### A hunt through mercury-doped crystals for a given substitution energy

Among 15 mercury-doped crystals, we seek one whose substitution energy is 1.40 eV, within 0.20 eV. Calculations with r2SCAN in VASP 6.6.1 check the candidates one at a time. Earlier calculations supply one number per candidate: its distance to the site's neighbours. The table gives these numbers.

| candidate | crystal structure | defect | mean distance to neighbours (Å) |
|---|---|---|---|
| CdO | rock salt | Hg-doped, cell of 32 atoms | 2.42 |
| ScAl2InS6 | R3 | Hg-doped, cell of 40 atoms | 2.93 |
| ScGaCu2O4 | P-3m1 | Hg-doped, cell of 32 atoms | 2.29 |
| Ga2Au | antifluorite | Hg-doped, cell of 24 atoms | 2.78 |
| Nb3In | Pm-3n | Hg-doped, cell of 32 atoms | 2.97 |
| NbAl3 | I4/mmm | Hg-doped, cell of 36 atoms | 2.86 |
| AlIn4Sb4As | R3m | Hg-doped, cell of 30 atoms | 2.78 |
| In4Sb3As | P-43m | Hg-doped, cell of 32 atoms | 2.77 |
| AlIn3O6 | R3 | Hg-doped, cell of 40 atoms | 2.33 |
| YScInN3 | P3m1 | Hg-doped, cell of 24 atoms | 2.44 |
| InAgS2 | I-42d | Hg-doped, cell of 32 atoms | 2.64 |
| ScAlN2 | R-3m | Hg-doped, cell of 32 atoms | 2.28 |
| AlGa3SbAs3 | Amm2 | Hg-doped, cell of 32 atoms | 2.64 |
| MgGa2SnAs4 | I-42m | Hg-doped, cell of 40 atoms | 2.64 |
| TiAl6Mo | P4/mmm | Hg-doped, cell of 32 atoms | 2.83 |

Earlier results for mercury-doped crystals show a pattern. Those with a larger distance to the site's neighbours mostly have a lower substitution energy. This guides the choice of the next candidate.

For Hg-doped Nb3In, the first candidate, the substitution energy is 0.59 eV. That is too low. So the next crystal should have a smaller distance to the site's neighbours. We pick Hg-doped NbAl3, with 2.86 Å. It gives 1.43 eV. That matches the target of 1.40 eV. The search ends here, after two runs.